**Finding the biaxial strain in its plane that gives TaInPCl (single layer) a wanted film height**

Here we search for the biaxial strain in its plane that gives TaInPCl (single layer) a film height of 6.066 Å, within 0.006 Å, using MACE-MPA-0 in MACE. Only the settings -1.5, 0, +1.5 and +3 % are available for runs.

The search begins at +3 %, which gives 5.993 Å. The first result, taken at an end of the range, was too low. That leaves settings on one side only, so we go on with 0 %, which yields 6.066 Å. That is close enough to 6.066 Å, so we stop.